Among 14 crystals that contain germanium, a crystal with a transverse speed of sound of 3.8 km/s (tolerance 0.1 km/s) is sought. Each candidate is calculated separately with SevenNet-0 in SevenNet.

Known values of mean atomic mass for all candidates:

```
candidate	structure	mean atomic mass (u)
Ga4Ge2SeS	I-4	66.90
Re2SiGe	P2_1	118.28
TaSi5Ge3C3	Cm	47.94
Hf2SiGeO8	C2/m	48.81
MgAg2GeSe2S2	Fmm2	66.84
Hf2GeSnO8	Pmmn	56.36
LaNbGe3	P6_3/mmc	89.94
Mg2SiGeO6	Cc	24.53
Ge2Se3S	C2	69.04
Zr3GeO8	R-3m	39.52
SiGeSn2O8	C2/m	38.84
Zn2Ga2CdGeO8	Cm	41.66
AlNi12Si2Ge	I4/mmm	53.76
ZrHfGe2O8	Cm	45.25
```

Selection rule, valid for crystals that contain germanium: a higher mean atomic mass mostly indicates a lower transverse speed of sound, according to earlier results.

The search begins with Ge2Se3S, which gives 1.4 km/s.

The value is too low. Mg2SiGeO6, with its lower mean atomic mass of 24.53 u, is calculated next and yields 3.8 km/s.

The value lies within the tolerance around the target of 3.8 km/s, so this crystal is the one sought.